This entry records the search for the strain along [100] under uniaxial stress at which the volume per atom of SnSe2 (Ibam) reaches 32.999 Å³, within 0.008 Å³. Each run is an r2SCAN+D3(BJ) calculation performed in VASP. Calculations are available only at the following settings: 0, +0.5, +1 and +1.5 %.

The first run, at 0 %, gives 32.846 Å³. So far the result is too low. It is known that stretching a crystal usually gives it more volume. The search therefore moves to +0.5 %, which yields 32.908 Å³. From the last two runs, a linear estimate puts the target at about +1.23 %. Of the settings available, +1 % lies closest, and there the result is 32.936 Å³. Since the value approached the target without reaching it, the next setting, +1.5 %, lies further in the same direction. The result is 32.997 Å³. The deviation from the target is within the tolerance, and the search stops here.